The question is which of 10 crystals that contain aluminium comes within 1 GPa of a shear modulus of 28 GPa. Calculations with MACE-MPA-0 in MACE check one candidate at a time.

Each candidate already has a calculated volume per atom. The values are these:

```
candidate           volume per atom (Å³)
Al2Ir (P-62m)                      14.64
AlGaSbAs (Pmm2)                    26.54
ScAlCu2O4 (P-6m2)                  11.71
Al3CuAg (P3m1)                     16.57
AlGa2As2P (C2)                     22.58
Al5Ru (Amm2)                       15.06
CsAlSe2 (Fd-3m)                    39.78
Al2In6SbAs7 (Amm2)                 28.73
InAlSb2 (R3m)                      32.88
Al6Ag (C2/m)                       16.67
```

Earlier results on crystals that contain aluminium guide the selection. Where the volume per atom is larger, the shear modulus is mostly lower.

The candidate Al2In6SbAs7 goes first and gives 22 GPa. The result stays under the target. The next candidate, AlGaSbAs, has a smaller volume per atom (26.54 Å³) and gives 28 GPa. This is the crystal sought. The search takes two runs in all.